We want to know at which biaxial strain in the (001) plane the volume per atom of MnAlGe (P4/nmm) reaches 14.646 Å³, within 0.020 Å³. We answer this with SevenNet-l3i5 calculations in SevenNet. Runs are available at -2.25, -1.5, -0.75 and 0 % and at no other settings.

The first run, at 0 %, gives 14.938 Å³. The value obtained so far is too high. Since stretching a crystal usually gives it more volume, the next run uses -0.75 %, which gives 14.793 Å³.

Drawing a straight line through the last two points puts the target near -1.51 %. We run the closest available setting, -1.5 %, and obtain 14.649 Å³. With this result inside the tolerance, we stop after three runs.